To find the biaxial strain in the (010) plane that gives V2CdO6 (C2/m) a minimum direct gap of 2.333 eV (within 0.009 eV), I ran a series of revPBE calculations in GPAW. Before these calculations, the structures had been relaxed with a different method, PBEsol. Of all the settings one might want, only 0, +1, +2 and +3 % can actually be computed.

Starting at 0 %, the calculation gives 2.236 eV.

The first run used a setting at one end of the range, and its value came out too low. That leaves only the settings on one side, so the next run uses +2 %. It gives 2.357 eV.

Going between 0 % and +2 %, where the target must lie, the run at +1 % gives 2.311 eV.

The search ends without a match. Settings +1 % and +2 % are neighbours, and their results bracket 2.333 eV, yet both fall outside the tolerance. Of the two, +1 % comes closest at 2.311 eV. Interpolating linearly between them puts the target at roughly +1.5 %.